# Crystal selection by maximum zone-centre phonon frequency without LO shift among crystals that contain barium

Objective: identify which of 14 crystals that contain barium has a maximum zone-centre phonon frequency without LO shift of 535.04 cm⁻¹, within 20.00 cm⁻¹. The maximum zone-centre phonon frequency without LO shift is calculated for one candidate at a time with PET-OMat-S in UPET. Values of volume per atom for all candidates are available from earlier calculations and are given in the table.

```
candidate             structure  volume per atom (Å³)
BaGa2                    P6/mmm                  29.5
Ba3BiP                    P-6m2                  50.3
BaPbO3         cubic perovskite                  16.5
BaNi3O4                    Cmmm                  15.0
BaPd3O4                    Cmmm                  17.1
BaAg2SnS4                  C2/m                  24.3
BaCaSn2O6                P4/mmm                  14.1
BaCuSn3                    I4mm                  27.6
BaPb2S3                   P-3m1                  29.2
K3BaSe2Br                P4/mmm                  41.5
BaCaMg4Sb4                 P2/m                  31.1
Ba3Mg2Hf3As10              Amm2                  25.1
Ba2TaPS6                    R-3                  23.2
Ba3Sr3V2N6                  P-6                  23.0
```

Earlier results for crystals that contain barium show that those with a larger volume per atom mostly have a lower maximum zone-centre phonon frequency without LO shift. This guides the choice of candidates.

Run 1, BaCuSn3: 161.71 cm⁻¹. Since the value falls short of the target, the search moves to a smaller volume per atom. BaCaSn2O6, at 14.1 Å³, gives 735.24 cm⁻¹. From a linear estimate, the target corresponds to a volume per atom near 18.8 Å³. BaPd3O4, with 17.1 Å³, is the nearest remaining choice and gives 534.92 cm⁻¹. The result agrees with the target of 535.04 cm⁻¹ within the tolerance. This crystal is therefore the one sought, found after three runs.